We want the minimum direct gap of GeC (R-3m) to come to 1.50 eV, give or take 0.02 eV, by changing the strain along [1-100] under uniaxial stress. Each run is a calculation with PBEsol in GPAW 26.7.0. Only the following settings are available for runs: 0, +1, +2 and +3 %.

At 0 %, the starting point, the result is 1.64 eV.

The result at the extreme setting exceeds the target, which leaves settings on a single side. Of these, +2 % is the next to run, and it returns 1.33 eV.

The linear estimate from the last two runs is about +0.9 %. The nearest setting we can use is +1 %, and it yields 1.49 eV.

This result is close enough to the target of 1.50 eV, and we stop here after three runs.